Which of 11 crystals that contain zirconium has a Young's modulus of 266.76 GPa within 4.00 GPa? Candidates calculated in turn with SevenNet-0+D3(BJ) using SevenNet. Earlier calculations give the following volume per atom for the candidates.

```
candidate	structure	volume per atom (Å³)
Sr2ZrTiO6	Amm2	13.542
ZrHfSn2S8	Pm	21.836
BaZr2O5	C2/m	15.494
SrLa2ZrO6	P2_1/c	15.704
ZrAl2PbO6	P4/mmm	10.323
ZrPbI2O2	P4mm	22.878
CaLa2ZrO6	P2_1/c	14.501
ZrSnS4	P2/m	21.835
ZrHf4S10	C2/m	21.509
CaZrI2O2	P4mm	21.660
ZrHf2TiCl16	P1	26.064
```

Guide for the search: in earlier results for crystals that contain zirconium, Young's modulus mostly falls as volume per atom rises, a larger volume per atom going with a lower Young's modulus. Began with ZrHf4S10, which gives 63.29 GPa. This is too low, so the next candidate has a smaller volume per atom: ZrAl2PbO6, with 10.323 Å³. It gives 268.17 GPa. That meets the target of 266.76 GPa, so this crystal is the one looked for. Stopped after two runs.